For Ta2Si (I4/mcm), which biaxial strain in the (110) plane gives an electron mean free path at 300 K of 4.95 nm within 0.06 nm? Calculations with PBEsol in the unnamed plane-wave code decide. The admissible settings are 0, +1, +2 and +3 %, and no others.

First run, at 0 %: 5.31 nm. Since the first run already sat at an end of the range and came out too high, every remaining candidate lies on one side of it. Next: +1 %. Result: 4.99 nm. The result lies within the tolerance around the target 4.95 nm. The search stops after two runs.